This search determines the biaxial strain in the (001) plane that brings the mean nearest-neighbour distance of Hf2Ti3C2N3 (I4/mmm) to 2.0965 Å (tolerance 0.0009 Å). Each run is an LDA calculation in SIESTA. Runs are available only at 0, +0.8, +1.6 and +2.4 %.

At 0 %, the starting point, the result is 2.1030 Å. The first result, obtained at the outermost setting, exceeds the target. All remaining settings therefore lie in one direction, and the next run, with +1.6 %, gives 2.0904 Å. From the last two runs, a straight line places the target at roughly +0.83 %, so the nearest available setting, +0.8 %, is run next and gives 2.0966 Å. This meets the target of 2.0965 Å within the allowed deviation. No further runs are needed.

All runs are collected in the following table, in the order of calculation.

```
strain (%)  mean nearest-neighbour distance (Å)
0                                        2.1030
1.6                                      2.0904
0.8                                      2.0966
```